Among 13 crystals that contain copper, one with a Debye temperature of 488.15 K, within 10.00 K, is sought. Calculations use LDA in GPAW, for one candidate at a time. Earlier calculations give the volume per atom of each candidate. The table lists these values.

```json
[
  {"candidate": "ZrZnCu2", "structure": "Heusler", "volume per atom (Å³)": 13.86},
  {"candidate": "SrCu2Se2", "structure": "I4/mmm", "volume per atom (Å³)": 18.79},
  {"candidate": "ScInCu2", "structure": "Heusler", "volume per atom (Å³)": 15.14},
  {"candidate": "NiCu2Hg", "structure": "P4/mmm", "volume per atom (Å³)": 12.72},
  {"candidate": "HfCu", "structure": "CsCl type", "volume per atom (Å³)": 15.79},
  {"candidate": "HfAlCu2", "structure": "Heusler", "volume per atom (Å³)": 14.04},
  {"candidate": "CuCl", "structure": "zinc blende", "volume per atom (Å³)": 17.75},
  {"candidate": "ScAlCu2", "structure": "Heusler", "volume per atom (Å³)": 13.90},
  {"candidate": "GaCuO2", "structure": "R-3m", "volume per atom (Å³)": 10.78},
  {"candidate": "CuAgSn", "structure": "I4/mmm", "volume per atom (Å³)": 17.19},
  {"candidate": "CuAu3", "structure": "Cu3Au type", "volume per atom (Å³)": 15.54},
  {"candidate": "CuScO2", "structure": "R-3m", "volume per atom (Å³)": 12.14},
  {"candidate": "TiInCu2", "structure": "Heusler", "volume per atom (Å³)": 14.11}
]
```

Earlier results for crystals that contain copper show that those with a larger volume per atom mostly have a lower Debye temperature. This guides the choice of candidate.

1. The first candidate is ZrZnCu2. Its Debye temperature comes out at 336.51 K.
2. The result is too low. We turn to a smaller volume per atom and choose GaCuO2 (10.78 Å³). It yields 484.12 K.

GaCuO2 meets the target with 484.12 K. This took two runs.